## A search of crystals that contain tellurium for a specified minimum direct gap

The task was to identify which of 13 crystals that contain tellurium has a minimum direct gap of 0.176 eV within 0.040 eV. The minimum direct gap was computed successively for individual candidates with vdW-DF-cx in SIESTA.

Below, each candidate is listed together with its known mean atomic mass.

| candidate | structure | mean atomic mass (u) |
|---|---|---|
| MgZnTe2 | R3m | 86 |
| MoTeSe | P-3m1 | 101 |
| Cd4TeSe3 | Cm | 102 |
| MgZn5Te3Se3 | P3m1 | 81 |
| Sc2SnTe4 | I-4m2 | 103 |
| W4Te3S5 | Pm | 107 |
| Hf3TeSe4S | Cm | 112 |
| BiSbTe3 | P2/m | 143 |
| Sn2TeSe | Pmn2_1 | 111 |
| BeTe | wurtzite | 68 |
| MoTeS | R3m | 85 |
| MgZn3Te4 | P3m1 | 91 |
| ZnCdTe2 | P3m1 | 108 |

The choice of candidates was guided by earlier results for crystals that contain tellurium, in which a higher mean atomic mass mostly goes with a smaller minimum direct gap.

For MoTeSe, the first candidate, the calculation yields 1.217 eV. With the value above the target, the search moved to Hf3TeSe4S, a crystal with a higher mean atomic mass (112 u), which gives 1.079 eV. The value lies above the target. The next candidate, BiSbTe3, has a higher mean atomic mass of 143 u and gives 0.177 eV. This crystal thus satisfies the target of 0.176 eV within the tolerance and is the one sought.